# Determination of the biaxial strain in the (11-20) plane at which YGaN2 (P3m1) attains a prescribed density

The aim is to find the biaxial strain in the (11-20) plane that brings the density of YGaN2 (P3m1) to 5.34 g/cm³, within 0.01 g/cm³. This is done by a sequence of calculations with PBEsol in Quantum ESPRESSO 7.5. The settings open to calculation are restricted to -2.25, -1.5, -0.75 and 0 %.

A first calculation is made at −1.5 %, giving 5.37 g/cm³. The value obtained so far is too high. Since stretching a crystal usually lowers its density, the next run is made at −0.75 %, which gives 5.34 g/cm³. The deviation from the target of 5.34 g/cm³ is within the tolerance, so the search stops here, after two runs in all.